Which of 13 crystals that contain aluminium has a minimum direct gap of 1.191 eV, within 0.090 eV? The minimum direct gap is calculated for one candidate at a time, with LDA in SIESTA 5.4.2. For each candidate, the volume per atom is already available from earlier calculations.

| candidate | structure | volume per atom (Å³) |
|---|---|---|
| AlInSbAs | Pmm2 | 28.0 |
| AlSiS | R-3m | 20.9 |
| AlIn2Sb3 | I-4m2 | 32.0 |
| Ga3AlAs4 | Cm | 22.5 |
| Al3Ga2InSb6 | Pm | 29.3 |
| Al2Ga2As3P | Pm | 21.9 |
| AlIn4N5 | R3m | 14.3 |
| Al2SeS | R3m | 22.3 |
| AlSiTe | R-3m | 26.5 |
| AlSiSe | R-3m | 23.0 |
| AlBiO3 | R3m | 10.6 |
| Al2InN3 | C2/m | 9.7 |
| AlGa2BN4 | Pm | 9.4 |

Earlier results indicate that, for crystals that contain aluminium, the minimum direct gap is mostly smaller where the volume per atom is larger. The choice of candidates follows this pattern. The search begins with Al2Ga2As3P. Its minimum direct gap is 1.382 eV. The result lies above the target. The next candidate therefore has a larger volume per atom: AlSiSe, at 23.0 Å³, which gives 1.498 eV. For AlSiSe, the result moved away from the target. This shows that the volume per atom is not the whole story. The search goes on from here. Since the value is too high, we turn to AlSiTe, with a larger volume per atom of 26.5 Å³. The result is 1.171 eV. The result is close enough to 1.191 eV, so this crystal is the one the search was looking for.